Searching crystals of four elements for a given transverse speed of sound

The search covers 12 crystals of four elements and seeks a transverse speed of sound of 4.18 km/s, within 0.09 km/s. Each step is one PET-OMAD-S calculation in UPET. The table lists the known mean atomic mass of each candidate.

<table>
<tr><th>candidate</th><th>structure</th><th>mean atomic mass (u)</th></tr>
<tr><td>YAlGa2N4</td><td>P2/m</td><td>38.9</td></tr>
<tr><td>Ta2V2CN3</td><td>P-6m2</td><td>64.7</td></tr>
<tr><td>YSc2In2N5</td><td>Amm2</td><td>47.8</td></tr>
<tr><td>BaScGeH</td><td>P-6m2</td><td>64.0</td></tr>
<tr><td>K4Ag2AsP</td><td>C2/m</td><td>59.8</td></tr>
<tr><td>Ti2NiPtGe2</td><td>P-4m2</td><td>82.5</td></tr>
<tr><td>AlGa2In3N6</td><td>Cm</td><td>49.6</td></tr>
<tr><td>AlB4Sb2As3</td><td>Imm2</td><td>53.9</td></tr>
<tr><td>Hg5Te2Se2S</td><td>R3m</td><td>144.8</td></tr>
<tr><td>Y2Sc2InN5</td><td>R3m</td><td>45.3</td></tr>
<tr><td>Ca2WMoO8</td><td>I-4</td><td>40.7</td></tr>
<tr><td>TiRuMo2C2</td><td>Imm2</td><td>60.8</td></tr>
</table>

Guide: among crystals of four elements, earlier results link a higher mean atomic mass with a lower transverse speed of sound in most cases. First candidate: Ti2NiPtGe2, with 2.94 km/s. Too low, so next a crystal with a lower mean atomic mass: Y2Sc2InN5, at 45.3 u. It gives 4.33 km/s. A linear estimate puts the target at a mean atomic mass of about 49.3 u. AlGa2In3N6, at 49.6 u, is the nearest remaining candidate and gives 3.47 km/s. The result is below the target. A lower mean atomic mass is needed, so YSc2In2N5 (47.8 u) comes next and gives 4.17 km/s. This is the crystal sought, and the search stops here after four runs.